For BaAl4 (I4/mmm), which pressure gives a volume per atom of 21.63 Å³, within 0.07 Å³? I find out by running PBEsol calculations in GPAW. I can only run the calculations at 0, 1, 2 and 4 GPa, so the answer must be picked from these settings.

I start at 0 GPa and get 23.02 Å³.

The current result is too high. I use the fact that pressure lowers the volume per atom to choose the side, and run 2 GPa. The result is 22.25 Å³.

A straight line through the last two runs reaches the target at about 3.6 GPa. The nearest setting available is 4 GPa, and it gives 21.60 Å³.

Close enough: the search finishes here, after three runs in total.